Screening crystals that contain ruthenium for a wanted mean nearest-neighbour distance

Which of 10 crystals that contain ruthenium has a mean nearest-neighbour distance of 2.5958 Å, within 0.0200 Å? The mean nearest-neighbour distance is calculated with r2SCAN in VASP 6.6.1, one candidate at a time.

The table gives the known mean atomic mass for every candidate.

```
candidate          mean atomic mass (u)
Ba3Ru2O7 (I4/mmm)                 60.51
KRu2BiO6 (Imm2)                   54.62
HfRu (CsCl type)                 139.78
PtRu3 (Imm2)                     124.57
SrRuO3 (Pnma)                     47.34
NbAlCuRu (Pmmm)                   71.13
VRu2WO8 (Cmmm)                    47.08
CoRuSi2 (P4/mmm)                  54.04
Ni3PdRu4Si4 (Pm)                  66.59
Ru3Te5Se (Cm)                    113.35
```

For crystals that contain ruthenium, earlier results link a higher mean atomic mass mostly to a larger mean nearest-neighbour distance. The next candidate is picked accordingly.

The first candidate is Ni3PdRu4Si4, with a mean nearest-neighbour distance of 2.3625 Å.

Too low, hence Ru3Te5Se, with mean atomic mass 113.35 u, which is higher. It gives 2.5935 Å.

This matches 2.5958 Å within the tolerance, so this crystal is the one looked for.